ZnS (zinc blende): which uniaxial strain along z gave the volume per atom we were after

The question was at which uniaxial strain along z the volume per atom of ZnS (zinc blende) would reach 19.55 Å³, within 0.04 Å³, and we answered it with PBE calculations in the unnamed code. Only the settings -3, -2.5, -2, -1.5, -1, -0.5, 0, +0.5, +1, +1.5, +2, +2.5 and +3 % are admissible for the calculations.

To begin with we ran at 0 %, and the result was 20.16 Å³. Since stretching a crystal usually gives it more volume, and our value was too high, we went to -1.5 % next. It came out at 19.86 Å³. The linear estimate from the last two runs put the target at about -3.05 %, so we went to -3 %, the nearest available setting. That gave 19.56 Å³. This was close enough to 19.55 Å³, so no further runs were needed.